Among 13 crystals that contain niobium, we seek one whose formation energy is -0.34 eV/atom within 0.05 eV/atom, calculating candidates one by one with PET-OMAD-S in UPET. Earlier calculations give the mean nearest-neighbour distance of each candidate, listed in the table below.

| candidate | mean nearest-neighbour distance (Å) |
|---|---|
| TiNbAl4CuRu (Pmm2) | 2.617 |
| Ti3Nb2N5 (R-3m) | 2.126 |
| HfTi2NbSi8 (Pm) | 2.510 |
| HfNb3Si4 (Pmmn) | 2.596 |
| Nb2MoN3 (P-3m1) | 2.160 |
| HfNbAlC (P-3m1) | 2.372 |
| Nb3V2N5 (Amm2) | 2.129 |
| TaNbPb2S4 (P-6m2) | 2.564 |
| HfNb2N3 (P-3m1) | 2.201 |
| Ta3NbWMo3 (Cmm2) | 2.750 |
| YNbBe2SiGe (P3m1) | 2.375 |
| NbP (zinc blende) | 2.394 |
| Ti5NbC3 (P31m) | 2.102 |

The choice is guided by earlier results for crystals that contain niobium: in these, a larger mean nearest-neighbour distance mostly comes with a higher formation energy.

YNbBe2SiGe comes first and gives -0.58 eV/atom.

The value is too low, which points to a larger mean nearest-neighbour distance. The next candidate, HfTi2NbSi8 at 2.510 Å, gives -0.63 eV/atom.

Against the rule of thumb, the value for HfTi2NbSi8 is further from the target than before. The mean nearest-neighbour distance is therefore not all that counts, and further candidates follow. A value that is too low calls for a larger mean nearest-neighbour distance, so TiNbAl4CuRu, whose mean nearest-neighbour distance is 2.617 Å, is calculated next, giving -0.31 eV/atom.

The search therefore ends here, with this crystal as the one sought.